**Minimum direct gap of SiC (wurtzite) tuned by strain along [0001] under uniaxial stress**

Aim of this series: the strain along [0001] under uniaxial stress giving SiC (wurtzite) a minimum direct gap of 5.85 eV within 0.02 eV, found from runs with PBE0@PBE in GPAW. The calculations started from structures already relaxed with PBEsol. Runs were possible only at -2.4, -1.2, 0, +1.2 and +2.4 %.

The series began at 0 %, with a result of 5.73 eV.

Since the value was too low and one run gave no direction, the next run was placed at -1.2 %. Result: 5.64 eV.

A linear estimate placed the target at about +1.6 %. The run was made at +1.2 % instead, as the nearest possible setting, and gave 5.82 eV.

The last step went the right way but not far enough, so the next run was at +2.4 %, further on. It gave 5.90 eV.

The search stopped without success. Runs at the neighbouring settings +1.2 % and +2.4 % fell on either side of the target, 5.85 eV, both outside the tolerance. +1.2 % was the closer, with 5.82 eV. By linear interpolation the target corresponded to about +1.6 %.